We ask at which strain along the line at right angles to a shortest lattice vector under uniaxial stress the electron affinity of WMoS4 (single layer) reaches 4.335 eV, within 0.009 eV, and answer with LDA calculations in GPAW. Before these calculations, we relax the crystal structures with PBE. We restrict the search to -1.5, -0.75, 0, +0.75 and +1.5 %, since these are the only settings at which a run is possible.

A first calculation at 0 % gives 4.423 eV.
That is too high, and one run does not show which way to go, so we try +0.75 %. It gives 4.464 eV.
If we draw a straight line through the last two results, it hits the target near -1.61 %. At -1.5 %, the nearest setting, we obtain 4.340 eV.
This result meets the target within the tolerance, and the search ends.